The task: find the share of S replaced by Te at which PbS (rock salt) has a lattice parameter a of 6.0089 Å, give or take 0.0300 Å. Each trial is a PBE calculation run in VASP 6.6.1. Keep in mind that results can be obtained for 0, 25, 50, 75 and 100 % only, so those are the settings we can check.

The first run, at 50 %, gives 6.3255 Å. Since the result is too high and one point says nothing about the trend, we also try 100 %. This gives 6.5681 Å.

The last step went the wrong way, so we try 25 %, on the other side. This gives 6.1793 Å. Since the last change went the right way but not far enough, the next setting is 0 %. It gives 6.0125 Å. The result falls within the tolerance, so the search is finished after four runs.